## Crystals that contain sulfur: selection by phonon-limited resistivity at 300 K

A search was made among 11 crystals that contain sulfur for a phonon-limited resistivity at 300 K of 45.05 μΩ cm, within 1.00 μΩ cm, with each candidate calculated in turn using r2SCAN in the unnamed plane-wave code. For each candidate, the Drude plasma energy obtained in earlier calculations is listed in the table that follows.

| candidate | structure | Drude plasma energy (eV) |
|---|---|---|
| Lu3Sb2S | P-3m1 | 3.53 |
| NbS | WC type | 6.13 |
| NiS | NiAs type | 4.47 |
| TiS | NiAs type | 3.32 |
| Hf2S | P6_3/mmc | 2.97 |
| ScS | rock salt | 6.68 |
| Zr2S | P6_3/mmc | 2.73 |
| VS | WC type | 4.60 |
| LuS | rock salt | 7.38 |
| YS | rock salt | 6.89 |
| Sc2AsS | R-3m | 4.96 |

Earlier work on crystals that contain sulfur had shown a general tendency for a higher Drude plasma energy to accompany a lower phonon-limited resistivity at 300 K, and the search followed this tendency.

Starting with LuS, the calculation gave 27.18 μΩ cm. To raise the result, a candidate with a lower Drude plasma energy was selected, namely VS (4.60 eV). It gave 16.17 μΩ cm. The outcome for VS did not follow the rule of thumb, showing that the Drude plasma energy was only a partial guide, and the search continued. As the value fell short of the target, the next candidate was Zr2S, whose Drude plasma energy was lower at 2.73 eV. The result was 50.81 μΩ cm. A straight line through the last two results put the target at a Drude plasma energy of about 3.04 eV. Of the candidates left, Hf2S came nearest, at 2.97 eV, and it gave 44.77 μΩ cm. The crystal was therefore the one sought, and the search concluded.